The mean nearest-neighbour distance of Ti7NiSi8 (Pm) is to be brought to 2.477 Å, with a tolerance of 0.002 Å, by varying the biaxial strain in the (001) plane. All values are obtained from r2SCAN calculations in VASP. Only a limited set of settings is available for the calculations, namely -2.4, -1.2, 0, +1.2 and +2.4 %.

The first run, at 0 %, gives 2.451 Å. The next setting is fixed by the observation that stretching a crystal usually moves its atoms apart. As the present value is too low, the run is made at +2.4 %. It gives 2.477 Å. Since this lies within the tolerance, no further run is needed.